Here, 11 films that contain oxygen are candidates for an ionisation energy of 5.00 eV, with a tolerance of 0.10 eV. Their ionisation energies are calculated singly with PBE+D4, run in VASP 6.6.1, until one fits. All structures entered the calculations already relaxed, the relaxation having been done with PBE. Each candidate's band gap is known from earlier work of this kind and is shown in the following table.

```
candidate         crystal structure    film  band gap (eV)
Al2O3(100)                     C2/m  17.4 Å           4.29
Mg2ZnO3(010)                   Immm   4.3 Å           2.24
MgSiO3(100)                    C2/m  18.8 Å           4.38
CsClO4(001)                   F-43m  16.2 Å           5.20
Ga2O3(100)                     C2/m  12.1 Å           1.98
Al2CuAgO4(11-20)              P-6m2   4.4 Å           0.96
InHO2(100)                   Pmn2_1  13.3 Å           1.52
LaBO3(010)                   P2_1/m  10.3 Å           3.80
BaSrO2(110)                  P4/mmm  10.9 Å           1.92
La2O3(0001)                   P-3m1   6.2 Å           3.84
ZnO(10-10)                 wurtzite   5.7 Å           1.30
```

In films that contain oxygen, as earlier calculations show, a larger band gap mostly coincides with a higher ionisation energy. The search takes this tendency as its guide.

The search starts with LaBO3(010), which gives 6.41 eV. Too high, then. Moving to a smaller band gap leads to Mg2ZnO3(010) (2.24 eV), for which the calculation returns 5.06 eV. That matches the target of 5.00 eV, so this crystal is the one being looked for.